We search among 13 crystals of space group R3m that contain nitrogen for one with an elastic constant C13 of 97.5 GPa. A difference of 5.0 GPa is allowed. Each candidate is calculated in turn with PET-OMAD-S in UPET.

Below is the formation energy of each candidate, as found in earlier calculations.

```
candidate,formation energy (eV/atom)
Ga5As2PN2,-0.1683
HfVCN,-1.1387
Ga4InAs2N3,-0.1276
SiGe4SnN8,-0.2556
Al5As2P2N,-0.4663
Sc3GaIn3N7,-0.8272
Ga4In3N7,-0.2800
In8As4PN3,0.0568
Sc3GaInN5,-1.2278
Hf2TiMoN4,-1.5087
Zr2Ti2CN3,-1.6874
In2B3N5,-0.0999
Zr3HfC3N,-1.2538
```

For crystals of space group R3m that contain nitrogen, earlier results link formation energy and elastic constant C13. Where the formation energy is higher, the elastic constant C13 is mostly lower. This helps us pick candidates.

1. We start with SiGe4SnN8. The result is 71.0 GPa.
2. This lies below the target. So we move to a lower formation energy. Al5As2P2N has -0.4663 eV/atom and gives 50.0 GPa.
3. The rule of thumb did not work for Al5As2P2N. Its result lies further from the target. The formation energy is only part of the story. We go on. To bring the value up I chose HfVCN, with a lower formation energy (-1.1387 eV/atom). It gives 163.7 GPa.
4. A linear estimate through the two most recent results gives a formation energy of about -0.7472 eV/atom. Of the candidates still available, Sc3GaIn3N7 lies nearest at -0.8272 eV/atom, and its result is 94.2 GPa.

It is within the tolerance, so the search ends with this crystal.